At which biaxial strain in the (001) plane does the mean nearest-neighbour distance of ZrTiO4 (Cmmm) reach 1.993 Å, within 0.002 Å? We answer this with PET-MAD-S 1.6 calculations in UPET. The choice of setting is limited to -2, -1, 0, +1 and +2 %.

A first calculation at 0 % yields 1.989 Å. The current result is too low. It is known that stretching a crystal usually moves its atoms apart. This points to +2 %, which gives 2.010 Å.

The results at 0 % and +2 % bracket the target. We run at +1 % and get 1.999 Å. 0 % and +1 % are neighbours, and the target of 1.993 Å falls between their results. Neither is within the tolerance. No setting meets the target. The nearest result is 1.989 Å, from 0 %. Linear interpolation puts the target at about +0.4 %.